**Determining the biaxial strain in the (0001) plane needed for a given mean nearest-neighbour distance of InN (wurtzite)**

This section shows how the biaxial strain in the (0001) plane needed for a mean nearest-neighbour distance of 2.192 Å in InN (wurtzite) can be found by calculation. We accept a deviation of 0.001 Å and use PBE in ABINIT. The available settings are limited to -0.75, 0, +0.75 and +1.5 %, and the answer must be sought among these.

A first calculation is made at 0 %. The result is 2.183 Å. The current value is too low. From physics we expect the following: stretching a crystal usually moves its atoms apart. Following this, we continue with +1.5 % and obtain 2.199 Å.

A linear estimate from the last two runs places the target near +0.84 %. The closest setting we can use is +0.75 %, and there the result is 2.192 Å. The result meets the target of 2.192 Å within the tolerance, and no further runs are needed.